For SiC (P6_3mc), we look for the pressure that gives a lattice parameter c of 10.067 Å, accepting a deviation of 0.009 Å. The runs are done with MACE at the MACE-MPA-0 level. For this question, only the settings 0, 5, 10 and 15 GPa are open to us in the runs.

Run 1 is made at 10 GPa. Result: 10.007 Å.

Known from physics: pressure usually shortens the lattice parameters. With the current value too low, the search moves to 5 GPa and obtains 10.068 Å. With this, the target of 10.067 Å is met within the tolerance, and the search stops.